## Locating the share of Te replaced by Se at which ZnCd3Te4 (P-43m) reaches a set lattice parameter a

The task is to find the share of Te replaced by Se that puts the lattice parameter a of ZnCd3Te4 (P-43m) at 6.0139 Å, with a tolerance of 0.0200 Å. We calculate with LDA, using VASP. The available settings are 0, 25, 50, 75 and 100 %. There are no runs at any other setting.

First run, at 25 %: 6.2169 Å.

That is too high, and one run does not tell us which way to go. So a second run at 0 %: it gives 6.3174 Å.

On a straight line through the last two results, the target sits at about 75 %. At 75 %, the nearest setting, we get 6.0133 Å.

That is within the tolerance, so the search stops here.